## Finding the biaxial strain in the (010) plane that gives AgHgAsS3 (Cc) a target mean nearest-neighbour distance

This search asks at which biaxial strain in the (010) plane the mean nearest-neighbour distance of AgHgAsS3 (Cc) reaches 2.3665 Å, within 0.0004 Å. PBE calculations in VASP answer it. The data set contains runs at -1.6, -0.8, 0, +0.8 and +1.6 % only.

At 0 %, the first calculation yields 2.3704 Å.

So far the result is too high. Because stretching a crystal usually moves its atoms apart, the next run uses −1.6 % and obtains 2.3665 Å. This lies within the tolerance, so the search stops.